## Biaxial strain in the (0001) plane required for a target volume per atom in K2BrCl (R-3m)

To find the biaxial strain in the (0001) plane giving K2BrCl (R-3m) a volume per atom of 31.407 Å³ (tolerance 0.050 Å³), a series of PBEsol calculations was run in Quantum ESPRESSO 7.5. Only the settings -3, -2, -1 and 0 % can be run.

A first calculation at -2 % yields 31.770 Å³.

So far the value is too high. It is known that stretching a crystal usually gives it more volume. The next setting is therefore -3 %, which gives 31.431 Å³.

The deviation from the target is within the tolerance, which ends the search.